The aim here is to find the biaxial strain in the (0001) plane for which Mg2TaMoO6 (R3) has a mean nearest-neighbour distance of 2.0087 Å, within 0.0006 Å, using PBEsol calculations in VASP 6.6.1. Runs are limited to 0, +0.5, +1 and +1.5 %, and no intermediate settings are available.

Starting at 0 %, we obtain 2.0046 Å.

So far the value is too low. It is known that stretching a crystal usually moves its atoms apart. The search therefore moves to +1 %, which gives 2.0129 Å.

Drawing a straight line through the two most recent points gives about +0.49 % for the target. The closest setting we can use is +0.5 %, and it yields 2.0087 Å.

This agrees with the target of 2.0087 Å within the tolerance, and the search ends after three runs.